To find which of 10 crystals that contain fluorine has a minimum direct gap of 5.4 eV within 0.1 eV, I calculated the candidates one by one using the unnamed code at the HSE06 level. The structures used here had previously been relaxed with r2SCAN.

The search draws on the known mean atomic mass of each candidate, given in this table.

| candidate | structure | mean atomic mass (u) |
|---|---|---|
| CaF2 | fluorite | 26.0 |
| CaF2 | Pnnm | 26.0 |
| Li2SiF6 | P321 | 17.3 |
| Li2GeF6 | P321 | 22.3 |
| Li2PbF6 | P321 | 37.2 |
| CaF2 | P6_3/mmc | 26.0 |
| CaF2 | rutile | 26.0 |
| MgF2 | rutile | 20.8 |
| Li2SnF6 | P321 | 27.4 |
| CaF2 | Pnma | 26.0 |

The choice was guided by earlier results for crystals that contain fluorine, in which a higher mean atomic mass mostly came with a smaller minimum direct gap.

1. A first calculation for Li2GeF6 gave 9.1 eV.
2. To bring the value down, I chose Li2PbF6, whose mean atomic mass is higher at 37.2 u. Its result was 5.5 eV.

With this result inside the tolerance, this crystal is the one sought, found after two runs.